This search looked for a crystal among 12 crystals of three elements with a mean nearest-neighbour distance of 2.7848 Å, within 0.0300 Å. The mean nearest-neighbour distance was computed one candidate at a time, with LDA in VASP. The table below gives the mean atomic mass of every candidate, which was known before the search.

| candidate | mean atomic mass (u) |
|---|---|
| Li2AgPd (Heusler) | 57 |
| B2SbP (P-4m2) | 44 |
| SrClF (half-Heusler) | 47 |
| NaAgSe (P4/nmm) | 70 |
| Mg2TiO4 (P4_122) | 23 |
| Li5AuCl6 (C2/m) | 37 |
| Al4CuRu (R-3m) | 45 |
| VOF (R-3m) | 29 |
| TiVO4 (P2_1/c) | 27 |
| NiIrSi4 (C2/m) | 61 |
| HfTiC2 (R-3m) | 63 |
| Fe3RhN (Pm-3m) | 57 |

The choice was guided by earlier results for crystals of three elements, in which a higher mean atomic mass was mostly found together with a larger mean nearest-neighbour distance.

The first calculation was for NiIrSi4, and the result was 2.3513 Å. Because the result was too low, the search turned to a higher mean atomic mass. NaAgSe, with a mean atomic mass of 70 u, gave 2.7853 Å. This matched the target of 2.7848 Å, and the search was stopped.